**Searching crystals of space group P4_2/mnm that contain oxygen for a given density**

The search covers 12 crystals of space group P4_2/mnm that contain oxygen. Target: a density of 7.300 g/cm³, within 0.200 g/cm³. Each candidate is calculated in turn, with PET-OMat-S in UPET 0.3.1. The table below gives the known mean atomic mass of each candidate.

| candidate | mean atomic mass (u) |
|---|---|
| In2WO6 | 56.6 |
| Fe2TeO6 | 37.3 |
| MnO2 | 29.0 |
| Ta2CoO6 | 57.4 |
| HfNb2O6 | 51.1 |
| VO2 | 27.6 |
| MoO2 | 42.6 |
| ZrO2 | 41.1 |
| SiO2 | 20.0 |
| Ta2PtO6 | 72.6 |
| BeO | 12.5 |
| GeO2 | 34.9 |

Among crystals of space group P4_2/mnm that contain oxygen, a higher mean atomic mass mostly goes with a higher density. Earlier results show this. The choice of candidate follows it. First up: Fe2TeO6, with a calculated density of 5.518 g/cm³. This undershoots. The search turns to HfNb2O6, whose mean atomic mass is higher at 51.1 u. The result is 6.804 g/cm³. The linear estimate calls for a mean atomic mass near 56.4 u. The closest remaining candidate is In2WO6, with 56.6 u. The result is 7.297 g/cm³. This is the crystal sought. The search ends.